Let us find, among 11 crystals of space group Cm, one whose formation energy is -1.4320 eV/atom within 0.0500 eV/atom. We calculate the candidates one by one with PBEsol in VASP. For each candidate, the volume per atom is known from earlier calculations and is shown in the table.

| candidate | volume per atom (Å³) |
|---|---|
| Hf2TaNb2CN4 | 10.988 |
| AlGa4Sb4As | 27.467 |
| Mg5TeSe3S | 20.776 |
| Al4AsN3 | 13.046 |
| AlIn6As6P | 26.953 |
| Sc2Ge2Te3Se2 | 25.875 |
| Y3Al2GaIn2N8 | 11.905 |
| Li3AlGa2S5O | 14.992 |
| ScSbTe2Se | 28.352 |
| Sc5GaInN7 | 11.166 |
| TaNb2CoRu8 | 14.019 |

For crystals of space group Cm, earlier results show the volume per atom and the formation energy mostly rising together, so a larger volume per atom suggests a higher formation energy. That guides our choice.

First up is AlIn6As6P, with a result of -0.2254 eV/atom. Too high a result points to a smaller volume per atom, and Hf2TaNb2CN4, at 10.988 Å³, is calculated next, yielding -1.3931 eV/atom. The result is close enough, so the search can stop here with this crystal.